## Searching crystals that contain thulium for a target volume per atom

This memo tracks a search through 13 crystals that contain thulium for a volume per atom of 9.2 Å³, within 0.3 Å³. Each candidate is run separately with PBE+U in VASP 6.6.1. For reference, the known values of mean atomic mass are:

\begin{tabular}{lrr}
\hline
candidate & structure & mean atomic mass (u) \\
\hline
Cs3TmFe2O6 & Pnnm & 64.61 \\
EuTmAu8B2 & P6/mmm & 159.86 \\
GdTmMnB2 & Pnma & 80.55 \\
Eu2TmTaO6 & Fm-3m & 74.98 \\
BaTmFe4O7 & P1 & 49.36 \\
SrTmCrO4 & P2\_1/c & 53.22 \\
TmFeO3 & Cc & 54.55 \\
BaTmMn2O6 & Pmn2\_1 & 51.21 \\
Tm2Mn3Sb3O14 & C2/m & 49.63 \\
BaTm2MnO5 & I4/mcm & 67.79 \\
K3TmV2O8 & P-3m1 & 36.86 \\
TmAl4Ni3O12 & Im-3 & 32.25 \\
TmCrTeO6 & P-31c & 49.39 \\
\hline
\end{tabular}

For crystals that contain thulium, earlier results point to a trend: the mean atomic mass and the volume per atom mostly rise together. So a higher mean atomic mass suggests a larger volume per atom, and we pick accordingly.

First up is Eu2TmTaO6, with a volume per atom of 14.5 Å³. Too high. Next is TmAl4Ni3O12, whose mean atomic mass is lower at 32.25 u, and it gives 9.2 Å³. That matches the target of 9.2 Å³, and the search ends with this crystal.